# Screening crystals of space group R3m for a given value of refractive index

The refractive index of 12 crystals of space group R3m is calculated one by one with PBE in the unnamed code until one comes within 0.050 of 1.641. For each candidate, the minimum direct gap is already known from earlier calculations and is given below.

| candidate | minimum direct gap (eV) |
|---|---|
| Na3SI | 2.492 |
| ZnPbSeS | 1.464 |
| ZnPb3Se3S | 1.479 |
| Si7SnC8 | 2.064 |
| BaTiO3 | 3.056 |
| Na3SbSeS3 | 1.659 |
| ZnPbTeSe | 1.447 |
| Al2AsP | 2.125 |
| NaCNO | 4.597 |
| LiYTe2 | 2.060 |
| MgSe | 2.553 |
| YSc3InN5 | 1.360 |

Since earlier results for crystals of space group R3m show that those with a larger minimum direct gap mostly have a lower refractive index, the minimum direct gap of each candidate offered a guide to where its refractive index would lie.

The first result is that of ZnPb3Se3S: 2.974. The result is too high. Turning to a larger minimum direct gap, the next candidate is NaCNO (4.597 eV), which gives 1.463. This is too low, so a crystal with a smaller minimum direct gap is next: BaTiO3, whose minimum direct gap is 3.056 eV. It gives 2.351. The search stops without a match. Based on the values obtained so far, a suitable crystal would need a minimum direct gap from 3.056 eV to 4.597 eV, and no remaining candidate has one in that range. Of the crystals computed, NaCNO came nearest, with 1.463.